Here is the search for a minimum optical phonon frequency of 171 cm⁻¹, within 5 cm⁻¹, among 16 crystals of space group P31m. Each candidate was calculated in turn with PET-OMat-S in UPET.

Here is the bulk modulus for each candidate, taken from earlier calculations:

```
candidate    bulk modulus (GPa)
MgCd3Cu2O6                   97
GaIn5P6                      60
Al5GaN6                     189
Al6AsP2N3                   106
Cd6Te3SeS2                   41
Ga6AsN5                     136
Si5Sn                        75
Al2GaIn3N6                  144
ZnCd5SeS5                    53
AlGa2In3As6                  51
Sc3Al2InN6                  146
AlGa5Sb6                     44
GaB5P6                      135
ScAl2Ga3N6                  169
MgCd5SeS5                    52
In6AsN5                     101
```

To choose, I relied on what earlier results show for crystals of space group P31m: where the bulk modulus is higher, the minimum optical phonon frequency is mostly higher too. First up was Ga6AsN5, with a result of 113 cm⁻¹. Too low, so I picked Al5GaN6, whose bulk modulus of 189 GPa is higher. Its result was 203 cm⁻¹. The last two results, joined by a straight line, point to a bulk modulus of about 170 GPa. Among those left, ScAl2Ga3N6 is closest with 169 GPa. Its result was 168 cm⁻¹. Since this is within the tolerance, this crystal is the answer, found after three runs.